The volume per atom of CrSi (P2_13) should come to 12.142 Å³, within 0.020 Å³. I search over the biaxial strain in the (001) plane, with PBEsol in GPAW 26.7.0. I have no settings other than 0, +1, +2 and +3 % to work with.

I begin with 0 % and get 11.817 Å³. Current result: too low. Because stretching a crystal usually gives it more volume, the next setting is +2 %. It gives 12.147 Å³. This result is within the tolerance, so no further runs are needed. An interpolation between runs puts 12.142 Å³ at about +1.97 %.